The target is an effective electron mass of 0.21 mₑ for GaN (wurtzite). A deviation of up to 0.01 mₑ is acceptable. We change the share of Ga replaced by Al and calculate with r2SCAN in GPAW. Only the following settings can be chosen for a run: 0, 16.7, 50, 83.3 and 100 %.

We begin at 0 %. The first run gives 0.18 mₑ. A result that is too low at the outermost setting leaves only one direction open. The subsequent run therefore used 50 %, for which the value was 0.27 mₑ. Let us use a straight line through the last two results. It suggests about 17 %. The closest setting we can run is 16.7 %. The result there is 0.21 mₑ. We have hit the target within the tolerance. The search is over.